Which pressure gives Ru (hcp) the desired density

We ask at which pressure the density of Ru (hcp) reaches 12.715 g/cm³, within 0.030 g/cm³. rSCAN calculations in VASP answer this. Calculations are available only at 0, 4, 8, 12 and 16 GPa.

Run one uses 16 GPa and gives 12.986 g/cm³. The current result is too high. It is known that pressure raises the density. The search therefore moves to 12 GPa, which gives 12.859 g/cm³. Drawing a straight line through the last two results points to about 7.5 GPa. At the nearest setting, 8 GPa, the result is 12.727 g/cm³. The tolerance is met, and the search ends here.